Finding the share of In replaced by Al that gives In4SbAsP2 (Pmm2) the wanted bulk modulus

The goal is a bulk modulus of 70 GPa for In4SbAsP2 (Pmm2), with a tolerance of 1 GPa, and the setting we vary is the share of In replaced by Al. Each run is a PET-MAD-S 1.6+D3(BJ) calculation in UPET. Runs exist for 0, 25, 50, 75 and 100 %. Those are the only settings we can pick from.

Starting at 50 %, the result is 64 GPa.

That's too low, but one run doesn't tell us which way to go, so we try 100 % next. It gives 69 GPa.

That meets the target of 70 GPa within the tolerance. The search took two runs in total.